## Finding the thickness of a film with (010) faces for a set band gap in CsGeBr2Cl (Cm)

Runs with PBE+D3(BJ) in SIESTA determine the thickness of a film with (010) faces at which CsGeBr2Cl (Cm) has a band gap of 3.1 eV, within 0.1 eV. Runs are possible at 4, 8, 12 and 16 Å only.

Starting at 16 Å, the calculation gives 1.9 eV. The first result, from a setting at the end of the range, lies below the target. The remaining settings all lie on one side, and the search picks 8 Å from them. This run returns 2.7 eV. The value moved toward the target without reaching it. A run further on, at 4 Å, gives 3.1 eV. This lies within the tolerance, so the search stops here.